Which pressure puts the density of Ge3PbTe4 (R3m) at 6.51 g/cm³, allowing 0.03 g/cm³ either way? Runs with r2SCAN in VASP provide the answer. The calculations could be run only at 0, 1, 2 and 3 GPa.

At 2 GPa, the first calculation yields 6.70 g/cm³. The value stands too high at this point. Because pressure raises the density, the right move is clear. The search goes to 0 GPa. There it finds 6.28 g/cm³. The last two runs define a straight line. It hits the target at roughly 1.1 GPa. At 1 GPa, the nearest setting, the value is 6.51 g/cm³. That does it. The run at 1 GPa gives 6.51 g/cm³, and the target is reached after three runs.